## Tuning CuAg11Sn4 (Fmm2) to a wanted in-plane stress by varying the biaxial strain in the (010) plane

To find the biaxial strain in the (010) plane that brings the in-plane stress of CuAg11Sn4 (Fmm2) to -1.8 GPa (within 0.4 GPa), I ran a series of r2SCAN calculations with the unnamed plane-wave code. The choice is limited to -3, -1.5, +1.5 and +3 %, so any answer has to be one of those.

Starting at -3 %, the run gives -3.5 GPa.

The value so far is too low. Since more stretching needs more tensile stress, the next setting to try is +1.5 %, and that gives 1.8 GPa.

A linear estimate from the last two runs says about -1.6 %. So the next run is at -1.5 %, the nearest available, giving -1.7 GPa.

That meets the target within the tolerance, and the search ends here.

All of the runs discussed so far, in the sequence they were performed:

```
strain (%),in-plane stress (GPa)
-3,-3.5
1.5,1.8
-1.5,-1.7
```